We seek the share of La replaced by Y at which LaHO (P4/nmm) attains a density of 5.15 g/cm³, within 0.04 g/cm³, using PBE calculations in Quantum ESPRESSO 7.5. Calculations are, however, available only at 0, 37.5, 50, 87.5 and 100 %, so the answer must be drawn from these settings alone.

A first calculation at 0 % produces 5.52 g/cm³. 37.5 % is taken next, because the first run, made at the outermost setting, returned a value that was too high and so left only one direction open. The value at 37.5 % is 5.24 g/cm³. Taking the last two results to lie on a straight line gives an estimate of about 50 %, and the run is made at the nearest available setting, 50 %. It gives 5.15 g/cm³. The result lies within the tolerance, so no further runs are needed.

A complete record of the runs, in the order made, is given in the table below.

| share replaced (%) | density (g/cm³) |
|---|---|
| 0 | 5.52 |
| 37.5 | 5.24 |
| 50 | 5.15 |